Goal: find the biaxial strain in the (001) plane that brings the maximum atomic spin moment of MnSiN2 (Pna2_1) to 3.85 μB, give or take 0.01 μB. Method: r2SCAN, code: the unnamed code. We did not relax the structures again here. They come from an earlier relaxation with PBEsol. Runs are possible only at 0, +1.2, +2.4 and +3.6 %.

Starting point: 0 %, which gives 3.74 μB.

With the first run at an end of the range and its value too low, there is just one side left to search. Next in line is +2.4 %, giving 3.82 μB.

A straight line through the last two runs reaches the target at about +3.3 %. The nearest setting we can use is +3.6 %, and it gives 3.85 μB.

This is close enough to the target of 3.85 μB, and the search stops after three runs.